The goal is to find the biaxial strain in the (110) plane that gives Ga3SbP2 (I-4m2) a mean nearest-neighbour distance of 2.421 Å, within 0.002 Å. Calculations with PBE in CP2K are used for this. Results can be computed for -4.5, -3, -1.5 and 0 %, but not for any other setting.

At 0 %, the first run gives 2.463 Å. So far the result is too high. Since stretching a crystal usually moves its atoms apart, the next setting should be −1.5 %. The run with −1.5 % gives 2.448 Å. Following a straight line through the last two points, the target lies near −4.2 %. The next run is therefore at −4.5 %. It gives 2.421 Å. This result is within the tolerance of the target. The search ends here.

Here are all the runs in the order they were carried out.

| strain (%) | mean nearest-neighbour distance (Å) |
|---|---|
| 0 | 2.463 |
| −1.5 | 2.448 |
| −4.5 | 2.421 |